Target: mean nearest-neighbour distance of Mg2Cu2SiGeO8 (Imm2) equal to 1.821 Å ± 0.001 Å, varying the biaxial strain in the (100) plane. Method: PBEsol, run in VASP. Calculations are available only at the following settings: 0, +1.2, +2.4 and +3.6 %.

At 0 % the calculation yields 1.808 Å. Present result: too low. Relevant relation: stretching a crystal usually moves its atoms apart. Next setting: +1.2 %. Result at +1.2 %: 1.815 Å.

A straight line through the two most recent runs puts the target at roughly +2.2 %. The next run uses +2.4 %, the closest possible setting, and yields 1.821 Å. With this result the target of 1.821 Å is reached within the tolerance, and the search stops.